At what pressure does the effective electron mass of YCl3 (P6_3/m) reach 1.177 mₑ, within 0.010 mₑ? Calculations with vdW-DF-C09 in SIESTA 5.4.2 are used to answer this. Before these calculations, the structures were relaxed with r2SCAN. Calculations are available at the following settings only: 0, 1, 2 and 3 GPa.

The first calculation, at 0 GPa, yields 1.299 mₑ. At the extreme setting used first, the value was too high. This leaves only the settings on one side to be tried. The run at 2 GPa gives 1.078 mₑ. The straight line through the two most recent results meets the target at about 1.1 GPa. The nearest possible setting is 1 GPa, and it gives 1.171 mₑ. That result lies within the tolerance, and the search is complete.